Calculations with PBEsol, performed in VASP 6.6.1, were used to establish at which strain along [0001] under uniaxial stress the mean nearest-neighbour distance of AuSn (NiAs type) came to 2.798 Å within a tolerance of 0.002 Å. No settings other than -1.5, -0.75, 0, +0.75 and +1.5 % could be used for the runs.

At 0 %, the initial calculation yielded 2.813 Å. The current value was too high, and because stretching a crystal usually moves its atoms apart, the search turned to the side this implied. At -0.75 % the result was 2.803 Å. The direction of the last step was correct, but the target had not yet been reached. A run at -1.5 % gave 2.792 Å. No available setting met the tolerance. The target, 2.798 Å, fell between the results at -1.5 % and -0.75 %, and of these -0.75 % came nearest, giving 2.803 Å. Linear interpolation between them suggested a setting of about -1.09 %.